The question considered here is the thickness of a film with (10-10) faces at which BN (wurtzite) attains an electron affinity of 2.469 eV, with a tolerance of 0.002 eV. Calculations with PBE, carried out in GPAW 26.7.0, are used to answer it. Calculations are available only at 4.4, 6.6, 8.9 and 11.1 Å.

A first calculation at 4.4 Å yields 1.160 eV.

A value that is too low at the very edge of the range leaves only one direction open. Accordingly, 8.9 Å is tried next, with a result of 2.469 eV. With this result inside the tolerance, the search is complete after two runs.